Using PBEsol in the unnamed code, I searched for the biaxial strain in the (11-20) plane at which the calculated mean nearest-neighbour distance of SiC (P3m1) equals 1.8951 Å to within 0.0020 Å. Calculations can be carried out only at the following settings: -1.5, 0, +1.5 and +3 %.

I started the search at 0 %, which gave 1.8851 Å. The value obtained so far was too low. Since stretching a crystal usually moves its atoms apart, I chose +1.5 % as the next setting, which gave 1.8942 Å. With this value inside the tolerance, I stopped the search after two runs in total.